For MgZnO2 (P3m1), the maximum zone-centre phonon frequency without LO shift should reach 548.8 cm⁻¹, within 1.0 cm⁻¹. The biaxial strain in the (0001) plane needed is found with PBEsol in VASP. The choice is limited to -2.25, -1.5, -0.75 and 0 %, since runs are possible only there.

Starting at 0 %, the value is 535.5 cm⁻¹. Too low at the end of the range: the first run leaves only one side to search. Running −1.5 % next gives 549.3 cm⁻¹. That lies close enough to the target of 548.8 cm⁻¹, and the search stops here.